Which of these 14 crystals that contain cadmium has an effective hole mass of 0.44 mₑ, give or take 0.04 mₑ? We go through them one by one, computing the effective hole mass with PBEsol in VASP. The earlier calculations give us the minimum direct gap of every candidate, as the table shows:

| candidate | minimum direct gap (eV) |
|---|---|
| Be3CdTe3Se (Pmm2) | 2.051 |
| TiCd2SnO6 (R3) | 2.297 |
| Mg2CdSnO4 (Imm2) | 1.705 |
| BeCdSeS (R3m) | 1.859 |
| MgCd5Te4Se2 (P3m1) | 0.422 |
| Al4CdSnO8 (C2/m) | 1.296 |
| Be3CdSe2S2 (R3m) | 1.173 |
| MgZnCd2Te4 (Amm2) | 0.957 |
| MgCd2C3N6 (C2/m) | 2.566 |
| MgZn2Cd3Te6 (P3m1) | 0.827 |
| ZnCd2Te2Se (P3m1) | 0.343 |
| KLuCdH6 (P3m1) | 1.299 |
| CdS (zinc blende) | 1.008 |
| CdSnP2 (I-42d) | 0.360 |

Earlier results for crystals that contain cadmium show that a larger minimum direct gap mostly goes with a larger effective hole mass, and we use that to pick the next candidate.

1. First up is MgCd5Te4Se2, which gives 0.21 mₑ.
2. Since that is too low, MgZn2Cd3Te6, with a larger minimum direct gap of 0.827 eV, is next. Result: 0.24 mₑ.
3. The value is too low. The next choice is therefore Be3CdSe2S2, which has a larger minimum direct gap of 1.173 eV, and its result is 0.47 mₑ.

So this is the crystal we were looking for.